### The hunt for a set lattice parameter a among crystals with the rock-salt structure

Among 10 crystals with the rock-salt structure, the aim is one with a lattice parameter a of 4.706 Å, give or take 0.040 Å. The lattice parameter a is calculated with RPBE in SIESTA for one candidate after another. The mean atomic mass of every candidate is already known and is listed below.

```
candidate  mean atomic mass (u)
NbN                       53.46
TiSi                      37.98
TiN                       30.94
VC                        31.48
ZrC                       51.62
ZrN                       52.62
HfN                       96.25
HfAs                     126.71
TiC                       29.94
SnO                       67.35
```

Previous results offer a hint for crystals with the rock-salt structure: where the mean atomic mass is higher, the lattice parameter a is mostly larger too.

The search starts with VC, which gives 4.186 Å. Below the target, then. Next in line is SnO, chosen for its higher mean atomic mass of 67.35 u, and it gives 5.194 Å. The last two points suggest, along a straight line, a mean atomic mass near 49.98 u. Among those left, ZrC is closest at 51.62 u, and its result is 4.732 Å. This is the crystal the search was looking for, found after three runs.